### SnSe2 (CdI2 type): the number of layers required for a specified band gap

We searched for the number of layers that brought the band gap of SnSe2 (CdI2 type) to 1.28 eV, within 0.01 eV, using HSE06 calculations performed with VASP. All crystal structures had been relaxed with PBE+D3(BJ) before these calculations. The grid of settings comprised 1, 2, 3 and 5 layers only.

A first calculation was made at 5 layers and gave 1.13 eV.

A value that was too low came from the first run, which used an extreme setting. The remaining settings all lay on one side, so 3 layers was taken next, with a result of 1.26 eV.

Proceeding further in the same direction, to 2 layers, gave 1.28 eV.

With this result inside the tolerance, the search ended.